**Identifying a crystal with a required basal-plane lattice thermal conductivity at 300 K among crystals of space group I-4**

Which of 13 crystals of space group I-4 has a basal-plane lattice thermal conductivity at 300 K of 101.15 W/(m K) within 2.00 W/(m K)? To answer this, candidates were calculated one after another using PET-MAD-S 1.6 as implemented in UPET.

The table below gives the Debye temperature of each candidate, taken from earlier calculations.

```
candidate   elastic Debye temperature (K)
Al4GaP5                               509
LiAlGeO4                              479
Tl2CuAgTe4                            148
Al4GaN5                               862
ZrHfGe2O8                             566
ScAl2InN4                             606
Al4GaAs5                              368
HgAl2Se4                              228
Al4GaSb5                              262
Al2HgTe4                              185
HfGe2SnO8                             501
YAl2InN4                              508
Al2HgS4                               285
```

For crystals of space group I-4, earlier calculations indicate that the basal-plane lattice thermal conductivity at 300 K is mostly higher where the Debye temperature is higher. This relation informed the order in which candidates were examined.

The first candidate is Al4GaP5, for which the basal-plane lattice thermal conductivity at 300 K comes out at 40.28 W/(m K).

The result is under the target, so we moved to Al4GaN5, a crystal with a higher Debye temperature (862 K). Its value is 100.89 W/(m K).

This crystal is therefore the one sought, and the search ends here.